We wish to know the strain along [010] under uniaxial stress at which the volume per atom of TaGa (Cmmm) comes to 16.91 Å³, give or take 0.01 Å³. Calculations with MACE-MPA-0, carried out in MACE, will settle the question. Runs are available at -3, -1.5, 0, +1.5 and +3 % only, so the answer must be sought among these settings.

The first run, at 0 %, gives 16.80 Å³.

It is known that stretching a crystal usually gives it more volume. With the present result too low, that points us towards +1.5 %, and the calculation there gives 16.85 Å³.

The straight line through the last pair of points crosses the target at about +3.3 %, so the next run is at +3 %, the nearest setting. It yields 16.91 Å³.

The value is now close enough to 16.91 Å³, and no further runs are needed.